Here I determine, with PBEsol calculations in VASP 6.6.1, the biaxial strain in the (11-20) plane at which TiRu6Mo (P-6m2) has a density of 11.119 g/cm³ within 0.020 g/cm³. The available settings are -1.6, -0.8, 0, +0.8 and +1.6 %, and I have no runs between them.

I start at 0 %, which gives 11.300 g/cm³. The last result was too high. Since stretching a crystal usually lowers its density, the target lies toward +1.6 %, and that run gave 11.113 g/cm³. This result is within the tolerance, which ends the search after two runs. Between the runs, interpolation gives about +1.549 % for exactly 11.119 g/cm³.